Using r2SCAN in the unnamed plane-wave code, we calculate the volume per atom of 14 crystals of space group I-4m2 one by one until a value of 24.3 Å³, within 0.7 Å³, is found.

Before the search begins, the mean atomic mass is known for all candidates. The values are listed below.

| candidate | mean atomic mass (u) |
|---|---|
| GeAs2Te2S2 | 77.40 |
| La3Si2N3O4 | 48.24 |
| Al2In3N5 | 46.85 |
| ZrTi2WSi4 | 60.39 |
| LuNbSi2O8 | 37.67 |
| In2GeTe2S2 | 88.80 |
| MgZn4Te5 | 92.38 |
| ZrGeO4 | 37.98 |
| Cs2TeSeO8 | 50.03 |
| HfCoNiSi2 | 70.46 |
| Ga2InAs3 | 79.84 |
| In2CuAsTe2 | 103.88 |
| Si12Sn3C | 44.07 |
| Lu2VAsO8 | 50.32 |

For crystals of space group I-4m2, earlier results indicate that the volume per atom is mostly larger where the mean atomic mass is higher. The choice of candidates follows this trend. For Al2In3N5, the first candidate, the calculation yields 13.3 Å³. Since the value is too low, we choose GeAs2Te2S2, which has a higher mean atomic mass of 77.40 u. The calculation yields 24.6 Å³. This is close enough to the target of 24.3 Å³, so this is the crystal we set out to find.